The question here is at which biaxial strain in the (100) plane the mean nearest-neighbour distance of NiPdSiGe (P4mm) reaches 2.3864 Å, within 0.0020 Å. I answer it with calculations using PBEsol in VASP. The calculations can be set up at -1.6, -0.8, 0, +0.8 and +1.6 %, and at no other settings.

At 0 % the result is 2.3669 Å. The value so far is too low. Since stretching a crystal usually moves its atoms apart, the next run moves to +0.8 %, which gives 2.3765 Å. A linear estimate from the last two points puts the target near +1.62 %. I run at +1.6 %, the closest setting, and get 2.3860 Å. This lies within the tolerance of the target, so the search ends here.